At which share of Ru replaced by Ag does the density of states near the Fermi level of Ru6WMo (P-6m2) come to 0.98 states/eV per atom, within 0.01 states/eV per atom? We answer this with PBEsol runs in Quantum ESPRESSO. The only settings we can calculate are 0, 5.56, 8.33 and 16.67 %.

First run at 16.67 %: 0.76 states/eV per atom.

The value from the first run, at an end of the range, is too low. The search therefore continues on the remaining side with 8.33 %, and the result is 0.82 states/eV per atom.

Still short of the target after a step in the right direction. A run further on, at 5.56 %, gives 0.88 states/eV per atom.

The linear estimate from the last two runs points to 0.9 %. We run at 0 %, the closest setting we have, and get 0.98 states/eV per atom.

This meets the target of 0.98 states/eV per atom, so no further runs are needed.

Here are the runs from this entry, in the order they ran.

```
share replaced (%)	DOS within 0.4 eV of the Fermi level (states/eV per atom)
16.67	0.76
8.33	0.82
5.56	0.88
0	0.98
```